Which of 14 crystals of space group R-3m has a minimum direct gap of 7.82 eV, within 0.30 eV? I worked through them one at a time with r2SCAN+D3(BJ) calculations in GPAW 26.7.0. From earlier calculations I already had the volume per atom of each candidate:

```
candidate	volume per atom (Å³)
NaHF2	11.485
Sb2S3	24.111
In2S3	22.255
HfSe2	25.804
Bi2Se3	28.908
CdCl2	24.550
GaS	21.693
Bi2Te3	34.751
In2Se3	25.268
Bi2S3	26.047
CdBr2	29.013
TiS2	20.767
LiAlO2	7.999
NaBiF4	14.684
```

Earlier results for crystals of space group R-3m suggest that the minimum direct gap is mostly smaller when the volume per atom is larger. That guided my choice.

The first candidate is Sb2S3, and its minimum direct gap comes out as 0.53 eV.

The value is too low, so NaHF2 is tried next for its smaller volume per atom of 11.485 Å³. It gives 7.95 eV.

That matches 7.82 eV, so this is the crystal I was after, found in two runs.